The target is a lattice parameter c of 7.911 Å for W2Si3Ge (Imma), with an accepted deviation of 0.003 Å. The required pressure is found from a series of PBE calculations in GPAW 26.7.0. Calculations can be performed only at 0, 1.5, 3 and 6 GPa.

The search is started at 0 GPa, where 7.973 Å is found.
Because pressure usually shortens the lattice parameters and the current value is too high, 1.5 GPa is chosen for the next run. It yields 7.956 Å.
From a linear estimate based on the last two results, the target is expected near 5.5 GPa. The closest setting that can be used is 6 GPa, where 7.910 Å is obtained.
With this result inside the tolerance, the search is complete after three runs.